Looking for the biaxial strain in the plane normal to [001] that gives SnO (P4/nmm) a volume per atom of 18.19 Å³ (within 0.03 Å³). Using PBE+D3(BJ) in the unnamed code. Settings are limited to 0, +0.6, +1.2, +1.8, +2.4 and +3 %. Other values cannot be run.

First calculation at 0 % gives 17.52 Å³. The result is too low. From physics, stretching a crystal usually gives it more volume. So the search goes to +0.6 %. It gives 17.65 Å³. From a straight line through the last two results: about +3.09 %. Nearest setting, +3 %, gives 18.18 Å³. The result is within the tolerance. The search is finished after three runs.